Selecting among crystals that contain hafnium by formation energy

Using r2SCAN in GPAW 26.7.0, we calculate the formation energy of 14 crystals that contain hafnium one by one until a value of -3.27 eV/atom, within 0.10 eV/atom, is found. Earlier calculations provide the mean nearest-neighbour distance of each candidate, listed as follows.

| candidate | mean nearest-neighbour distance (Å) |
|---|---|
| HfCl2 (fluorite) | 2.694 |
| HfNbRe2 (C2/m) | 2.751 |
| NaLaHf2O6 (I-42m) | 2.168 |
| HfCo6Si3Ge3 (P-6m2) | 2.376 |
| HfTaNb2N4 (P3m1) | 2.228 |
| HfTiRu4Si4 (P4/mmm) | 2.472 |
| Hf3Mo3C2N4 (P3m1) | 2.217 |
| Zr2HfTiSi8 (Cm) | 2.540 |
| HfPbSO2 (P4/mmm) | 2.332 |
| HfTaC2 (Cm) | 2.256 |
| Hf4Mo2CN5 (P-3m1) | 2.200 |
| ZrHfAlN3 (P3m1) | 2.152 |
| HfCdMoO6 (P312) | 1.980 |
| CaHfAl2O6 (R32) | 1.934 |

Earlier results for crystals that contain hafnium show that those with a larger mean nearest-neighbour distance mostly have a higher formation energy. This guides the choice of candidates. For HfCdMoO6, the first candidate, the formation energy comes out as -2.42 eV/atom. This is above the target, so a crystal with a smaller mean nearest-neighbour distance is next: CaHfAl2O6, with 1.934 Å. It gives -3.31 eV/atom. This crystal is therefore the one sought, found after two runs.